A volume per atom of 9.04 Å³, within 0.60 Å³, is to be found among 16 crystals that contain beryllium. Calculations with r2SCAN+D3(BJ) in GPAW are carried out for one candidate at a time.

For all candidates the mean atomic mass is known in advance. The values are given in the following table.

```
candidate             mean atomic mass (u)
Be2BrCl3 (Cm)                        34.05
Be2Cd2TeSe3 (Pmm2)                   75.92
LiBeAs (P4/nmm)                      30.29
CsBe2BO3F2 (R32)                     27.53
BeTe (zinc blende)                   68.31
BeCl2 (CdI2 type)                    26.64
Be2Si (antifluorite)                 15.37
BeBrCl (Ima2)                        41.46
BeCl2 (Ibam)                         26.64
BeI2 (Ibam)                          87.60
Be2Br3Cl (Cm)                        48.86
ZnBeS2 (P3m1)                        34.63
BeCd2Se3 (P3m1)                      78.46
MgBeC (half-Heusler)                 15.11
LiBe2BO3F2 (R32)                     13.53
ZnBeO2 (P3m1)                        26.60
```

Earlier results for crystals that contain beryllium show that those with a higher mean atomic mass mostly have a larger volume per atom. This is used to guide the choice of candidates. As the first candidate, Be2BrCl3 is taken. Its volume per atom comes out as 22.77 Å³. Since the value exceeds the target, a candidate with a lower mean atomic mass is chosen, namely MgBeC (15.11 u). The calculation yields 9.82 Å³. If the last two results are joined by a straight line, the target corresponds to a mean atomic mass of about 13.97 u. Among the remaining crystals, LiBe2BO3F2, at 13.53 u, lies nearest. It yields 8.81 Å³. Since this value lies within the tolerance, the crystal is identified as the one that was sought, three runs having been made in all.